For ZnSiN2 (R-3m), the band gap depends on the share of Si replaced by Ge. Using PBEsol in VASP, we search for the share of Si replaced by Ge that gives 1.1 eV, within 0.1 eV. Consider only 0, 33.3, 66.7 and 100 %, since runs at any other setting are not possible here.

A first calculation at 0 % gives 2.2 eV. At the outermost setting the value is too high. The remaining candidates all lie on one side, and the next is 33.3 %. This run gives 1.5 eV. From the last two runs, a linear estimate gives 52 %. The run at the nearest setting, 66.7 %, yields 1.1 eV. The result is within the tolerance of the target value, so no further run is needed. The search took three runs.